Screening crystals that contain antimony for a target estimated Vickers hardness

Here we look for a crystal among 11 crystals that contain antimony with an estimated Vickers hardness of 4.1 GPa, within 0.1 GPa, calculating the estimated Vickers hardness with PET-OMAD-S+D3(BJ) in UPET 0.3.1 candidate by candidate. For each candidate, the bulk modulus is known from earlier calculations:

| candidate | bulk modulus (GPa) |
|---|---|
| AlIn2Sb3 (C222_1) | 49 |
| Ga4InSb3As2 (I-4m2) | 56 |
| Ga2In2SbAsP2 (Cm) | 63 |
| AlB2Sb3 (C222_1) | 83 |
| In6Sb2AsP3 (P31m) | 58 |
| AlGaInSbAs2 (C2) | 60 |
| In2SbAs (P-4m2) | 53 |
| In6SbAs2P3 (P31m) | 61 |
| In7Sb2As5 (R3m) | 55 |
| Al3SbAsP (Imm2) | 71 |
| GaInSb2 (Ima2) | 50 |

Among crystals that contain antimony, a higher bulk modulus has mostly gone with a higher estimated Vickers hardness in earlier results. That is a useful guide for picking the next candidate.

A first calculation for AlGaInSbAs2 yields an estimated Vickers hardness of 3.9 GPa.

Too low. Moving to a higher bulk modulus, the next choice is In6SbAs2P3 (61 GPa), which yields 3.7 GPa.

This does not follow the rule of thumb: In6SbAs2P3 moves away from the target. Other factors besides the bulk modulus play a part, so more candidates are tried. Since the result is below the target, a crystal with a higher bulk modulus comes next. Ga2In2SbAsP2, at 63 GPa, gives 4.1 GPa.

That is close enough to 4.1 GPa, which makes this the crystal the search was after.